**A search among point defects in crystals that contain oxygen for a wanted value of substitution energy**

Among 11 point defects in crystals that contain oxygen, I looked for one with a substitution energy of 3.9 eV (within 0.2 eV), calculating candidates one by one with PBEsol in GPAW 26.7.0. From earlier calculations, the change in volume per atom is already available for all candidates:

| candidate | crystal structure | defect | change in volume (%) |
|---|---|---|---|
| Zr3GeO8 | I-42m | Y-doped, cell of 24 atoms | 2.7 |
| CdO | rock salt | P-doped, cell of 32 atoms | 3.3 |
| Zn2Co3O8 | P6_3mc | Mg-doped, cell of 26 atoms | 0.4 |
| TiSi3O8 | Immm | F-doped, cell of 36 atoms | 0.5 |
| Cu2O | Pn-3m | N-doped, cell of 24 atoms | -0.5 |
| SiGeO4 | Cmmm | N-doped, cell of 24 atoms | 0.8 |
| Cd2SnO4 | Pbam | Bi-doped, cell of 28 atoms | 2.3 |
| ScAl2InO6 | P-3m1 | Cl-doped, cell of 40 atoms | 4.1 |
| GePbB2O6 | R-3 | Zn-doped, cell of 40 atoms | 1.8 |
| ZnSiH2O4 | Pm | Al-doped, cell of 32 atoms | 0.6 |
| TiSi2O6 | C2 | V-doped, cell of 36 atoms | -0.9 |

For point defects in crystals that contain oxygen, previous results indicate that the change in volume per atom and the substitution energy tend to rise together: where the change in volume per atom is larger, the substitution energy is mostly higher as well. This informs the order of candidates.

1. Starting with F-doped TiSi3O8, the result is 0.5 eV.
2. Too low, so Y-doped Zr3GeO8 was next, as its change in volume per atom of 2.7 % is larger. The result was 2.1 eV.
3. Since the result is below the target, I chose a crystal with a larger change in volume per atom, namely Cl-doped ScAl2InO6 (4.1 %), which gave 5.3 eV.
4. A linear estimate from the last two results points to a change in volume per atom near 3.5 %. The closest remaining candidate is P-doped CdO, at 3.3 %, which gives 3.9 eV.

That matches the target of 3.9 eV, so this crystal is the one looked for.